For CaPb3 (Cu3Au type), the goal is a mean nearest-neighbour distance of 3.4406 Å, with a tolerance of 0.0060 Å. The setting to vary is the share of Pb replaced by Sn, and each run is a PBEsol calculation in VASP 6.6.1. The available runs cover 0, 33.3, 66.7 and 100 % and nothing in between.

Starting from 100 %, the calculation gives 3.3169 Å.

The search began at one boundary of the settings, where the value proved too low. Moving to the only side left, it tries 33.3 % and finds 3.3997 Å.

The last two results, joined by a straight line, suggest about 0 %. At 0 %, the nearest setting on offer, the value is 3.4405 Å.

This lies close enough to the target to end the search.